The task is to find which of 11 crystals that contain lanthanum comes to a Sommerfeld coefficient of 1.992 mJ/(K²·mol of atoms), allowing 0.070 mJ/(K²·mol of atoms). The candidates are calculated with PBEsol+DMFT in w2dynamics, one at a time. The crystal structures used here had been relaxed beforehand with a different method, r2SCAN. The calculations assume a paramagnet at 600 K. The table below lists the maximum instantaneous d-shell moment of each candidate, taken from earlier calculations.

<table>
<tr><th>candidate</th><th>structure</th><th>max. instantaneous moment of a d shell (μB)</th></tr>
<tr><td>LaCuO3</td><td>R-3c</td><td>0.94</td></tr>
<tr><td>LaCuO3</td><td>cubic perovskite</td><td>0.94</td></tr>
<tr><td>LaTiO3</td><td>Pnma</td><td>1.35</td></tr>
<tr><td>SrLaNb2O6</td><td>I-42m</td><td>1.56</td></tr>
<tr><td>LaNiO3</td><td>R-3c</td><td>1.34</td></tr>
<tr><td>LaRhSi</td><td>P2_13</td><td>1.14</td></tr>
<tr><td>La4Ni3O8</td><td>I4/mmm</td><td>1.06</td></tr>
<tr><td>LaYTi2O6</td><td>P4/mmm</td><td>1.31</td></tr>
<tr><td>La2CuO4</td><td>I4/mmm</td><td>0.73</td></tr>
<tr><td>SrLaTi2O6</td><td>I-42m</td><td>1.26</td></tr>
<tr><td>LaFeCo</td><td>Imma</td><td>2.44</td></tr>
</table>

Among crystals that contain lanthanum, a larger maximum instantaneous d-shell moment has mostly been found together with a larger Sommerfeld coefficient in earlier results, so this helped decide which candidate to try next.

The search starts with LaTiO3, which gives 2.436 mJ/(K²·mol of atoms).

This is too high, so the next candidate has a smaller maximum instantaneous d-shell moment: LaYTi2O6, with 1.31 μB. It gives 1.319 mJ/(K²·mol of atoms).

The result lies below the target, so LaNiO3 is tried next, as its maximum instantaneous d-shell moment is larger (1.34 μB). It gives 1.985 mJ/(K²·mol of atoms).

The result is within the tolerance, which means this crystal is the answer, found after three runs.